Screening crystals that contain selenium for a target entropy at 298 K

The aim is to identify, among 10 crystals that contain selenium, a crystal whose entropy at 298 K is 37 J/(K·mol of atoms) within 1 J/(K·mol of atoms). Candidates are calculated sequentially with PET-OMAD-S, using UPET. For each candidate, the mean nearest-neighbour distance from earlier calculations is given in the following table.

| candidate | mean nearest-neighbour distance (Å) |
|---|---|
| ZnAlInSe4 (I-4) | 2.447 |
| Mg2TeSe (Cm) | 2.632 |
| CaPb3Se4 (Pm-3m) | 3.029 |
| ZrSiSe (P4/nmm) | 2.671 |
| InAgSe2 (R-3m) | 2.787 |
| CdSe (NiAs type) | 2.830 |
| RuSe2 (Pnnm) | 2.437 |
| Na4SeS (P4/mmm) | 2.859 |
| ZnCd3Se4 (P-43m) | 2.524 |
| NiSe2 (Pa-3) | 2.414 |

Among crystals that contain selenium, a larger mean nearest-neighbour distance has in earlier results mostly gone with a higher entropy at 298 K, and the choice is made accordingly.

For the first candidate, CaPb3Se4, the entropy at 298 K comes out as 48 J/(K·mol of atoms). As the result lies above the target, Mg2TeSe is chosen next for its smaller mean nearest-neighbour distance of 2.632 Å. It yields 37 J/(K·mol of atoms). Mg2TeSe meets the target with 37 J/(K·mol of atoms), after two runs.